### Films that contain selenium: identification of a crystal with a specified ionisation energy

Task: among 11 films that contain selenium, find one with an ionisation energy of 5.2 eV ± 0.1 eV. Candidates are calculated one by one with PBEsol in the unnamed plane-wave code.

For reference, the mean nearest-neighbour distance of each candidate, known from previous calculations, is tabulated here.

```
candidate          crystal structure   film  mean nearest-neighbour distance (Å)
InCdAgSe3(010)                    Cm  4.3 Å                                2.540
Zn4CdTe4Se(100)                 Imm2  4.3 Å                                2.508
Zn2BeTeSe2(11-20)               P3m1  6.0 Å                                2.315
Pb3Se2S(010)                    Immm  9.1 Å                                2.925
TaInSe2S2(001)                P2_1/c  6.3 Å                                2.405
Sn2Pb3Te4Se(100)                I4mm  4.5 Å                                2.940
Hg2TeSe(11-20)                  P3m1  8.9 Å                                2.647
Zn2CdSe2S(11-20)                P3m1  4.0 Å                                2.341
Mg2Cd3Te3Se2(010)                 Cm  6.7 Å                                2.626
Cd4Se3S(010)                      Cm  4.3 Å                                2.505
Ba2HfSe4(100)                 I4/mmm  5.1 Å                                2.734
```

Previous results show that, for films that contain selenium, the mean nearest-neighbour distances and ionisation energies mostly move in opposite directions: a larger mean nearest-neighbour distance goes with a lower ionisation energy. The choice was made accordingly.

Starting with Zn2BeTeSe2(11-20), an ionisation energy of 5.6 eV is obtained. The value exceeds the target. A larger mean nearest-neighbour distance is chosen, that of Zn4CdTe4Se(100) (2.508 Å), giving 5.4 eV. A straight line through the last two results puts the target at a mean nearest-neighbour distance of about 2.701 Å. Of those left, Ba2HfSe4(100) comes nearest (2.734 Å) and gives 4.8 eV. The target corresponds, by a straight line through the two latest results, to a mean nearest-neighbour distance of about 2.583 Å. Mg2Cd3Te3Se2(010) is closest at 2.626 Å. It gives 5.5 eV. Linear estimate: mean nearest-neighbour distance about 2.672 Å. The closest remaining candidate is Hg2TeSe(11-20), at 2.647 Å. Result: 5.2 eV. With this result the search ends, since this crystal is the one being looked for.